**A search among crystals of space group P-3m1 for a wanted value of minimum direct gap**

To find a minimum direct gap of 0.743 eV, within 0.100 eV, among 10 crystals of space group P-3m1, I ran vdW-DF3-opt2 calculations in Quantum ESPRESSO 7.5 for one candidate after another.

From earlier calculations, the mean nearest-neighbour distance is already available for all candidates:

```
candidate   mean nearest-neighbour distance (Å)
Mg4ZnCdO6                                 2.140
BaCaLi2Sb2                                2.989
Mg4ZnSnO6                                 2.158
Mg4ZnHgO6                                 2.145
Ba3Zr2HfO9                                2.269
BaCaLi2Bi2                                3.047
Ba3Zr2TiO9                                2.211
Pb3Te2Se                                  3.171
BaCaLi2As2                                2.811
Ba3Zr2PbO9                                2.275
```

Among crystals of space group P-3m1, a larger mean nearest-neighbour distance has generally gone together with a smaller minimum direct gap in earlier results. The selection here is guided accordingly.

The calculation for Mg4ZnHgO6, the first candidate, gives 1.121 eV.

The value is too high. Moving to a larger mean nearest-neighbour distance, the next candidate was Ba3Zr2PbO9, with 2.275 Å, and it gave 2.994 eV.

The rule of thumb failed for Ba3Zr2PbO9, whose result lies further from the target. Clearly the mean nearest-neighbour distance is not the only influence. Since the result is above the target, I chose a crystal with a larger mean nearest-neighbour distance, namely Pb3Te2Se (3.171 Å), which gave 0.614 eV.

Draw a straight line through the last two points. It reaches the target at a mean nearest-neighbour distance of roughly 3.122 Å. BaCaLi2Bi2, at 3.047 Å, is the closest match left. It gives 0.606 eV.

Contrary to the expected trend, BaCaLi2Bi2 took the result further from the target. The mean nearest-neighbour distance alone does not decide the outcome. Since the result is below the target, I chose a crystal with a smaller mean nearest-neighbour distance, namely BaCaLi2Sb2 (2.989 Å), which gave 0.717 eV.

This crystal is therefore the one that was sought.